We want the biaxial strain in the (11-20) plane at which NiAg (R-3m) has a volume per atom of 14.41 Å³, to within 0.03 Å³. The runs use PBE in GPAW. The available settings are 0, +1, +2 and +3 %. There are no runs at any other setting.

The first run is at +1 % and gives 14.48 Å³. We know that stretching a crystal usually gives it more volume. With the current value too high, that points to 0 %, and the run there gives 14.31 Å³. So the target of 14.41 Å³ is bracketed by the neighbours 0 % and +1 %, yet both fall outside the tolerance. That ends the search with no setting found. +1 % is closest, giving 14.48 Å³. On a straight line between the two, the target would sit at about +0.6 %.